Change in volume per atom of TaNbC2 (P-6) as a function of pressure

The aim was to find the pressure at which the change in volume per atom of TaNbC2 (P-6) reached −2.93 %, within 0.10 %. This was answered with PBE calculations in GPAW. No runs were possible between or beyond the listed settings, which were 2.5, 5, 7.5 and 10 GPa.

The search began at 10 GPa, which gave −3.83 %.

With the first run already at the end of the available settings and its result too low, only one side was left to search. The run at 7.5 GPa followed and gave −2.94 %. This was within the tolerance, and the search ended after two runs.